# Determining the biaxial strain in the (001) plane that yields a target volume per atom in ZrTiTe2Se2 (P2/m)

The aim is to determine the biaxial strain in the (001) plane at which the volume per atom of ZrTiTe2Se2 (P2/m) reaches 24.45 Å³ to within 0.04 Å³. The question is addressed through calculations with LDA in SIESTA 5.4.2. Runs were possible at -2.4, -1.6, -0.8 and 0 % only, and the discussion below is confined to these settings.

Beginning at 0 %, the first run returns 24.76 Å³. At -0.8 %, the calculation gives 24.46 Å³. This setting was selected because the preceding value was too high and because stretching a crystal usually gives it more volume. This is sufficiently close to the target value of 24.45 Å³, and the search ends here.